**Choice of biaxial strain in the (0001) plane for a target minimum direct gap in LaY3O6 (R3)**

Task: find the biaxial strain in the (0001) plane that brings the minimum direct gap of LaY3O6 (R3) to 6.3 eV (tolerance 0.1 eV). Method: HSE06@PBE, program: GPAW 26.7.0. The geometries come from an earlier relaxation with PBEsol. Admissible settings: -1.2, 0, +1.2 and +2.4 %. No intermediate values can be computed.

Starting at -1.2 % gives 6.5 eV. The first run used a setting at one end of the range, and its value was too high. Only settings on one side remain, so the next run uses +1.2 %. It gives 6.0 eV.

A straight line through the last two runs reaches the target at about -0.2 %. The nearest available setting is 0 %, which gives 6.3 eV. The result lies within the tolerance, and the search stops here, after three runs.